The question here is at which biaxial strain in the (001) plane the volume per atom of MoSi2 (I4/mmm) reaches 13.610 Å³, to within 0.050 Å³. We answer it with r2SCAN calculations in the unnamed code. Any answer must be taken from the settings that can actually be run, which are -2.4, -1.2, 0, +1.2 and +2.4 %.

Starting at 0 %, the result is 13.359 Å³. The value so far is too low. Since stretching a crystal usually gives it more volume, the next run moves to +1.2 %, which gives 13.629 Å³. This meets the target of 13.610 Å³ within the tolerance, so no further runs are needed.